### Which of the crystals of space group P2_1/m has the maximum zone-centre phonon frequency without LO shift I want?

Among 12 crystals of space group P2_1/m, I looked for a maximum zone-centre phonon frequency without LO shift of 590.7 cm⁻¹ to within 20.0 cm⁻¹, calculating one candidate at a time with LDA in CP2K 2026.2.

For each candidate, the mean nearest-neighbour distance is known from earlier calculations. Here are the values.

```
candidate  mean nearest-neighbour distance (Å)
ZrTiSi2                                   2.51
MoO3                                      1.77
SnP2                                      2.30
TiS3                                      2.23
SbAsTe2Se                                 2.83
SiGeSn2                                   2.47
InSbTe2Se                                 2.85
SiGe3                                     2.38
ZnSnO2                                    2.02
SiGe                                      2.35
SnBiSbTe4                                 3.03
ScSbTe2Se                                 2.75
```

Earlier results offer a useful hint for crystals of space group P2_1/m. Those with a larger mean nearest-neighbour distance mostly have a lower maximum zone-centre phonon frequency without LO shift, so I chose with that in mind.

I started with SiGe, which gives 495.7 cm⁻¹.

Since the value is too low, I chose TiS3, with a mean nearest-neighbour distance of 2.23 Å, which is smaller. The result is 543.2 cm⁻¹.

A linear estimate points to a mean nearest-neighbour distance of roughly 2.11 Å. Among the remaining crystals, ZnSnO2 is closest at 2.02 Å, and its result is 597.7 cm⁻¹.

That meets the target of 590.7 cm⁻¹, so this crystal is the one.